The task is to find, among 10 crystals of three elements, a crystal with a mean nearest-neighbour distance of 2.47 Å, within 0.03 Å. We calculate the mean nearest-neighbour distance for one candidate after another, with PBEsol in VASP 6.6.1.

Below, the candidates are listed with their mean atomic mass, which we know beforehand.

| candidate | structure | mean atomic mass (u) |
|---|---|---|
| PdPtTe4 | P2_1/c | 135.3 |
| YOs2Si2 | I4/mmm | 105.1 |
| GdCo2Ni3 | Cmmm | 75.2 |
| AlBN2 | Pmn2_1 | 16.5 |
| ZnCd2Se3 | I-4m2 | 87.9 |
| GaAgSe2 | Ama2 | 83.9 |
| In7Sb2P5 | R3m | 85.9 |
| Ga2InN3 | I-4m2 | 49.4 |
| BaHfZn2 | P4/mmm | 111.6 |
| GeSn3C2 | Cm | 75.5 |

The choice is guided by what earlier results show for crystals of three elements. Within this group, a higher mean atomic mass mostly comes with a larger mean nearest-neighbour distance.

The first candidate is BaHfZn2, and its mean nearest-neighbour distance comes out as 2.96 Å. We are above the target, and a crystal with a lower mean atomic mass comes next: GdCo2Ni3, at 75.2 u. Its result is 2.45 Å. Since this falls within the tolerance, this crystal is the answer, found after two runs.